There are 14 crystals of space group Cc to choose from, and the one wanted has a volume per atom of 20.847 Å³, to within 0.700 Å³. Its volume per atom is found by calculations with SevenNet-0 in SevenNet 0.13.0, done for one candidate after another. For every candidate, the mean atomic mass is already available, as shown below.

```
candidate	mean atomic mass (u)
InCuSeS	72.3
Cu2SnS3	57.0
Ge3Sn3N8	49.0
Cd2SeS	84.0
Li2GeS3	30.4
HfGe2N4	54.3
AlGaTeSeS	67.1
AlInO3	38.0
Na4SnO3	32.3
GaIn2P3	65.4
Al2TeSeS	58.5
GaIn2As3	87.4
GaIn2Sb3	110.8
GaAl3N4	25.8
```

The choice of candidates was guided by a trend seen in earlier results for crystals of space group Cc: those with a higher mean atomic mass mostly have a larger volume per atom.

1. The search starts with InCuSeS, which gives 23.484 Å³.
2. The value is too high. The next choice is therefore GaIn2P3, which has a lower mean atomic mass of 65.4 u, and its result is 24.344 Å³.
3. With GaIn2P3, the value moved away from the target instead of closer, which shows that the mean atomic mass does not decide everything. The search therefore continues. Since the result is above the target, a crystal with a lower mean atomic mass is chosen next. This is HfGe2N4, whose mean atomic mass is 54.3 u, and it gives 12.121 Å³.
4. The last two results give a straight line. The target lies at a mean atomic mass of about 62.2 u. Of the candidates left, Al2TeSeS is closest (58.5 u). It gives 28.269 Å³.
5. This is too high, so the next candidate has a lower mean atomic mass: Cu2SnS3, with 57.0 u. It gives 20.446 Å³.

Since this lies within the tolerance, this crystal is the one being searched for.